The aim is to find the strain along [111] under uniaxial stress that brings the uniaxial stress of SnSb (rock salt) to -0.627 GPa, within 0.060 GPa. This is done by a sequence of calculations with MACE-MPA-0 in MACE 0.3.16. The settings open to calculation are restricted to -2, -1, +1 and +2 %.

At +1 %, the first run yields 0.332 GPa. Because the current result is too high and more stretching needs more tensile stress, the search proceeds to -1 %. The value found there is -0.315 GPa.

From a straight line through the two most recent results, the target is expected at about -2.0 %. At -2 %, the closest setting available, -0.611 GPa is obtained. With this result the target of -0.627 GPa is reached within the tolerance, and the search is ended.